Matching a wanted ionisation energy within films with (11-20) faces

We want a crystal with an ionisation energy of 4.84 eV, give or take 0.10 eV, from a set of 10 films with (11-20) faces. Each candidate gets its own HSE06@PBE calculation in GPAW 26.7.0. The geometries used here had been relaxed with PBEsol first. For reference, the table below gives the band gap of the candidates, taken from earlier calculations.

```
candidate        crystal structure             film  band gap (eV)
MgZnS2(11-20)                  R3m            7.8 Å          3.993
CaSb2O6(11-20)               P-31m            5.3 Å          3.595
GeSnTeSe(11-20)                R3m            6.3 Å          0.701
SiC(11-20)                wurtzite  6.2 Å, H-capped          4.418
SrBiSbO6(11-20)               P312           10.9 Å          2.767
MgZn2Te3(11-20)               P3m1            8.7 Å          2.842
GaBP2(11-20)                  P3m1            5.2 Å          0.721
LiInAsCl(11-20)                R3m            4.2 Å          2.915
BaTlSiH(11-20)                P3m1            4.5 Å          0.629
AlInO3(11-20)                  R3m            9.7 Å          2.956
```

Among films with (11-20) faces, a larger band gap has mostly gone with a higher ionisation energy in earlier results. That guides the choice here. The search opens with BaTlSiH(11-20), whose ionisation energy is 3.74 eV. The last result sits below the target. Next comes GaBP2(11-20), with its larger band gap of 0.721 eV, and it gives 5.76 eV. Since the result is too high, we turn to GeSnTeSe(11-20), which has a smaller band gap (0.701 eV). It gives 4.70 eV. The search stops here without a match. Going by the results so far and the rule behind the search, the crystal we want should have a band gap between 0.701 eV and 0.721 eV, but none of the untried candidates falls in that range. The closest result was for GeSnTeSe(11-20), at 4.70 eV.